Selecting from crystals of space group Cmmm by transverse speed of sound

The target is a transverse speed of sound of 1.8 km/s, with a tolerance of 0.1 km/s. We compute candidates from 13 crystals of space group Cmmm one after the other, using PET-OMAD-S in UPET.

The following table gives the mean nearest-neighbour distance of the candidates, as obtained in earlier calculations.

```
candidate	mean nearest-neighbour distance (Å)
Ti3NbN4	2.1055
ZrGeO4	1.9389
Y2ScAlN4	2.2220
TiVSi2	2.5028
Si3SnO8	1.8081
Ta3Nb	2.8383
Ti2NbRu3	2.6587
TiNbAl6	2.6945
AlW	2.6898
Al3Cu	2.7222
WSnO4	2.0079
BaNaAl8	2.7986
WSiGe	2.6282
```

Among crystals of space group Cmmm, a larger mean nearest-neighbour distance has mostly gone together with a lower transverse speed of sound in earlier results, and the search makes use of this.

1. The search opens with Y2ScAlN4. Its transverse speed of sound is 4.7 km/s.
2. Since the result is too high, we go to a larger mean nearest-neighbour distance: Ta3Nb, at 2.8383 Å, gives 1.2 km/s.
3. A straight line through the last two results puts the target at a mean nearest-neighbour distance of about 2.7326 Å. Among the remaining candidates Al3Cu comes nearest (2.7222 Å), and it gives 3.1 km/s.
4. Drawing a straight line through the last two results, we expect the target at a mean nearest-neighbour distance of about 2.8016 Å. The nearest candidate left is BaNaAl8 (2.7986 Å), which yields 3.0 km/s.

We end the search after four runs with no crystal found. Applied to the values obtained, the rule that guides the search requires a mean nearest-neighbour distance between 2.7986 Å and 2.8383 Å. All untried candidates lie outside this window. The closest value is Ta3Nb's, 1.2 km/s.